# Cs2SnCl6 (Fm-3m): setting the mean nearest-neighbour distance by biaxial strain in the (001) plane

We look for the biaxial strain in the (001) plane that brings the mean nearest-neighbour distance of Cs2SnCl6 (Fm-3m) to 2.7623 Å (tolerance 0.0010 Å), calculating with PBE in VASP. The calculations can be run at -2, -1, 0, +1 and +2 % and at no other settings.

We start at 0 % and obtain 2.7718 Å. The value so far is too high. Since stretching a crystal usually moves its atoms apart, the next setting is −2 %, which gives 2.7538 Å. The last two runs, joined by a straight line, point to about −1.1 %. The closest setting we can use is −1 %, giving 2.7628 Å. That is close enough to the target of 2.7623 Å, and no further runs are needed.